Aim: find the number of layers at which BN (Fmm2) has a minimum direct gap of 4.54 eV, within 0.03 eV. Method: LDA, run in FLEUR. Before these calculations, each structure was relaxed using rev-vdW-DF2. Calculations are limited to 1, 2, 3 and 4 layers.

A first run is made at 2 layers. It gives 4.21 eV. This falls short, but a single run gives no direction. A second run, at 1 layer, gives 4.54 eV. That is within the tolerance, so the search ends here.